Finding a crystal with a given surface energy among films that contain indium

Here is our question. Which of 11 films that contain indium has a surface energy of 0.940 J/m², within 0.020 J/m²? We calculate the surface energy for one candidate at a time, using PBE in GPAW.

For each candidate, the mean nearest-neighbour distance has been calculated before. These values are collected below.

```
candidate        crystal structure    film  mean nearest-neighbour distance (Å)
AlIn2Sb3(100)                I-4m2   4.6 Å                               2.7407
Ga5InAs6(010)                   Cm  18.6 Å                               2.5005
InCuO2(10-10)                 R-3m   3.9 Å                               1.8802
AlInP2(11-20)                  R3m   4.1 Å                               2.3667
Sc2InN3(110)                I4/mmm   9.2 Å                               2.2148
InAgSe2(110)                 I-42d   8.8 Å                               2.5879
AlIn2As3(11-20)               P3m1   8.5 Å                               2.5581
GaInAs2(010)                    Cm   8.4 Å                               2.5307
AlGaInAs3(010)                Imm2  10.4 Å                               2.5131
In2PN(11-20)                  P3m1   5.8 Å                               2.2323
In8CuAu(010)                  C222   6.0 Å                               2.8096
```

We can use earlier results for films that contain indium. In these, a larger mean nearest-neighbour distance usually comes with a lower surface energy. So the mean nearest-neighbour distance helps us choose.

Let us begin with InAgSe2(110). Its surface energy is 0.267 J/m². The result is below what we want. We turn to InCuO2(10-10), which has a smaller mean nearest-neighbour distance of 1.8802 Å. Its calculation gives 1.169 J/m². The value lies above the target. The next candidate should have a larger mean nearest-neighbour distance. Sc2InN3(110) has 2.2148 Å, and it gives 0.951 J/m². This is the crystal we were looking for. The search stops here.